Step by step: reaching a chosen uniaxial stress in Si (P6_3/mmc) by changing the strain along [1-100] under uniaxial stress

At which strain along [1-100] under uniaxial stress does the uniaxial stress of Si (P6_3/mmc) reach 1.810 GPa, within 0.200 GPa? We answer this with calculations using LDA in CP2K. Runs are available at -1, -0.5, +0.5 and +1 % and at no other settings.

The first run, at -1 %, gives -1.776 GPa. The value so far is too low. We know that more stretching needs more tensile stress, so the next setting to try is -0.5 %. It gives -0.884 GPa. Drawing a straight line through the last two results, we expect the target near +1.01 %. We run at +1 %, the closest setting we can use, and get 1.745 GPa. This result is close enough to the target, so the search stops after three runs.

The runs described so far are summarised below, in the order in which they were done.

| strain (%) | uniaxial stress (GPa) |
|---|---|
| -1 | -1.776 |
| -0.5 | -0.884 |
| 1 | 1.745 |